**Which crystal fits? A target longitudinal speed of sound among crystals that contain selenium**

We search 13 crystals that contain selenium for a longitudinal speed of sound of 4.30 km/s, within 0.05 km/s. Each candidate needs its own calculation. These use PBE+D3(BJ) in SIESTA.

The table below lists the candidates with their known mean atomic mass.

| candidate | structure | mean atomic mass (u) |
|---|---|---|
| ZnCdHgSe3 | P3m1 | 103 |
| CdSe | P3_221 | 96 |
| ZnHgTeSe | P3m1 | 118 |
| ZnCdSe2 | P3m1 | 84 |
| Cd2TeSe | P3m1 | 108 |
| MgZn3Se4 | Pmm2 | 67 |
| Cd2TeSe | R3m | 108 |
| ZnSe | P6_222 | 72 |
| CdSe | wurtzite | 96 |
| ZnSe | wurtzite | 72 |
| MgSe | wurtzite | 52 |
| Mg3Ag2Se4 | P-43m | 67 |
| Zn3Hg3Te2Se3S | P31m | 110 |

Earlier results for crystals that contain selenium show a trend. Those with a higher mean atomic mass mostly have a lower longitudinal speed of sound. We use this to choose the next candidate.

CdSe (P3_221) is calculated first. Its longitudinal speed of sound is 2.82 km/s. The last result is too low. We therefore try MgSe, whose mean atomic mass of 52 u is lower. This gives 4.59 km/s. We are above the target. Next is MgZn3Se4, with a higher mean atomic mass of 67 u. Its result is 4.25 km/s. The search ends with MgZn3Se4. Its value of 4.25 km/s meets the target of 4.30 km/s. It took three runs.